# Which of the crystals that contain nitrogen has the wanted band gap

The target is a band gap of 2.70 eV, with a tolerance of 0.10 eV. The candidates are 9 crystals that contain nitrogen. The band gap comes from PBEsol+D3(BJ) calculations in GPAW, one crystal at a time. The mean atomic mass of each candidate is already known and listed below.

| candidate | mean atomic mass (u) |
|---|---|
| GaN (rock salt) | 42 |
| Al4P3N (Amm2) | 27 |
| KLiSnN2 (P-4m2) | 39 |
| ZnSnN2 (R3m) | 53 |
| B2AsN (P-4m2) | 28 |
| GaIn3N4 (P-43m) | 59 |
| GaAl3N4 (P-43m) | 26 |
| AlGa2B3As3N3 (P-62m) | 39 |
| AlB3N4 (P-43m) | 14 |

The choice is guided by earlier results for crystals that contain nitrogen. In these, a higher mean atomic mass mostly comes with a smaller band gap. The search starts with GaAl3N4. The result is 3.34 eV. Too high. B2AsN is chosen next for its higher mean atomic mass of 28 u. The result is 0.00 eV. Below the target. The search turns to Al4P3N, whose mean atomic mass is 27 u, a lower value. Its result is 0.00 eV. Search closed without a match after three runs. The results so far and the search rule put the wanted mean atomic mass between 26 u and 27 u. No untried candidate has a mean atomic mass in that interval. The closest result was that of GaAl3N4, at 3.34 eV.